# Progress on finding the strain along [100] under uniaxial stress that gives Al2GaN3 (I4/mmm) the wanted basal-plane lattice thermal conductivity at 300 K

We have been determining, by calculation with PET-OMat-S in UPET, which strain along [100] under uniaxial stress gives Al2GaN3 (I4/mmm) a basal-plane lattice thermal conductivity at 300 K of 22.85 W/(m K) to within 0.40 W/(m K). The calculations could only be carried out at 0, +1, +2 and +3 %, so the answer has to be read from these settings.

We began at +2 % and obtained 18.13 W/(m K). As the value fell short of the target and one point could not show the way, we added a run at +3 %, which returned 15.69 W/(m K).

A straight line through the last two runs reaches the target at about +0.1 %. The nearest available setting is 0 %, and the run there gave 22.70 W/(m K). Since this is within the tolerance, the search was complete.